# Screening crystals of two elements for a given maximum zone-centre phonon frequency without LO shift

The task is to find, among 12 crystals of two elements, a crystal with a maximum zone-centre phonon frequency without LO shift of 107.62 cm⁻¹, within 10.00 cm⁻¹. We calculate the maximum zone-centre phonon frequency without LO shift for one candidate after another, with PET-MAD-S 1.6 in UPET 0.3.1. Each candidate comes with a known mean atomic mass, listed here.

| candidate | structure | mean atomic mass (u) |
|---|---|---|
| CoSi2 | fluorite | 38.37 |
| SbF3 | ReO3 type | 44.69 |
| Au3Pt | Cu3Au type | 196.50 |
| BeCu2 | cubic Laves | 45.37 |
| SrPd2 | cubic Laves | 100.15 |
| Ta2S5 | I4/mmm | 74.60 |
| PtBi2 | I4/mmm | 204.35 |
| SrLa | R-3m | 113.27 |
| PdIr2 | I4/mmm | 163.62 |
| YN | rock salt | 51.46 |
| NbMo3 | R-3m | 95.19 |
| V3Si | Pm-3n | 45.23 |

To choose among the candidates, we use a trend seen in earlier results for crystals of two elements: those with a higher mean atomic mass mostly show a lower maximum zone-centre phonon frequency without LO shift. The first candidate is BeCu2, and its maximum zone-centre phonon frequency without LO shift comes out as 438.44 cm⁻¹. Since the value is too high, the next candidate should have a higher mean atomic mass. We take Au3Pt, with 196.50 u, which gives 145.91 cm⁻¹. This is too high, so we turn to a crystal with a higher mean atomic mass: PtBi2, whose mean atomic mass is 204.35 u. It gives 97.97 cm⁻¹. This crystal is the one we were looking for, so the search ends here.